Here we look for a crystal among 13 crystals of three elements with a maximum zone-centre phonon frequency without LO shift of 138.48 cm⁻¹, within 20.00 cm⁻¹, calculating the maximum zone-centre phonon frequency without LO shift with rSCAN in VASP 6.6.1 candidate by candidate.

Here are the candidates together with their volume per atom, as found in earlier calculations.

```
candidate         structure  volume per atom (Å³)
InBP2                 P-4m2                17.786
HfNiSi         half-Heusler                15.751
Ca3TeC                Pm-3m                25.188
HfPtSi         half-Heusler                18.565
HfNF           half-Heusler                11.133
SrSnO3     cubic perovskite                13.392
SrHfO3     cubic perovskite                13.776
GaInAs2               P-4m2                25.523
Mg3HgS4               P-4m2                23.343
GaInP2                 P3m1                22.906
GaBP2                 P-4m2                15.604
Sn3TeSe2              P-3m1                28.782
BaSnO3     cubic perovskite                14.185
```

For crystals of three elements, earlier results point to a simple pattern: the volume per atom and the maximum zone-centre phonon frequency without LO shift tend to move in opposite directions. A larger volume per atom mostly means a lower maximum zone-centre phonon frequency without LO shift, and the choice follows from that. Starting with GaInAs2, the calculation gives 247.96 cm⁻¹. Too high. Moving to a larger volume per atom, the next choice is Sn3TeSe2 (28.782 Å³), which yields 151.20 cm⁻¹. That matches 138.48 cm⁻¹ within the tolerance, so this crystal is the one sought, found after two runs.